# Target density of HfTiS4 (P-3m1) and the biaxial strain in the (0001) plane that yields it

Using VASP 6.6.1 with rev-vdW-DF2, we locate the biaxial strain in the (0001) plane at which HfTiS4 (P-3m1) reaches a density of 4.867 g/cm³ to within 0.020 g/cm³. The available settings are limited to -2, -1, 0, +1 and +2 %.

Our starting point is 0 %, with a result of 4.805 g/cm³. So far the result is too low. From physics, stretching a crystal usually lowers its density. This points to −2 %, and the run gives 4.962 g/cm³. A straight line through the last two runs reaches the target at about −0.8 %. The nearest available setting is −1 %, which gives 4.881 g/cm³. The search therefore ends after three runs, since the result falls within the tolerance.